Our aim is a density of 5.37 g/cm³ for Ga3In2As5 (R3m), within 0.01 g/cm³, by choosing the biaxial strain in the (0001) plane. We find the right setting through GFN1-xTB calculations done with tblite. Keep in mind that runs are possible at -2, -1, 0, +1 and +2 % and at no other settings.

We begin at 0 %, which gives 5.44 g/cm³. The result is too high. Physics helps with the next choice here: stretching a crystal usually lowers its density. Following this, we move to +1 %, which gives 5.37 g/cm³. That lies close enough to the target of 5.37 g/cm³, and the search is complete after two runs.